## Screening crystals of space group I-42m for a target formation energy

This search goes through 11 crystals of space group I-42m one at a time, calculating the formation energy with PBEsol in VASP 6.6.1, until one reaches -2.1810 eV/atom within 0.1000 eV/atom. The volume per atom of each candidate is known from earlier calculations:

\begin{tabular}{lr}
\hline
candidate & volume per atom (Å³) \\
\hline
Na2CdSiS4 & 23.9 \\
MgZn3O4 & 11.8 \\
BaSrZr2O6 & 14.2 \\
ZrTi2PbO6 & 11.4 \\
CdAg2SiTe4 & 30.5 \\
VAu4O4 & 14.9 \\
Cu3SbSe4 & 22.2 \\
NaNbAg2Te4 & 33.0 \\
KGe2BiO6 & 11.0 \\
NiPb3P4 & 24.9 \\
Li2FeSiO4 & 10.2 \\
\hline
\end{tabular}

Among crystals of space group I-42m, a larger volume per atom has mostly gone with a higher formation energy in earlier results. The search uses this as a guide.

The calculation for Na2CdSiS4, the first candidate, gives -0.8757 eV/atom. Above target, hence a candidate with a smaller volume per atom: VAu4O4, with 14.9 Å³, giving -0.7352 eV/atom. VAu4O4 went the wrong way, contrary to the rule of thumb. Clearly volume per atom does not settle the matter on its own, and we carry on. Since that is too high, Li2FeSiO4 is run next for its smaller volume per atom (10.2 Å³). It gives -2.1586 eV/atom. That is the one. Three runs in all.